Calculations with PBEsol in CP2K 2026.2 were used to find the biaxial strain in the (100) plane that brings the volume per atom of Al2In4SbAs5 (Cm) to 28.364 Å³ within 0.070 Å³. Calculations are available only at -2, -1, 0, +1 and +2 %.

The first run, at 0 %, gives 27.963 Å³. The value obtained so far is too low, and stretching a crystal usually gives it more volume. The search therefore moved to +1 %, where the result is 28.320 Å³. This is within the tolerance, and the search ends after two runs.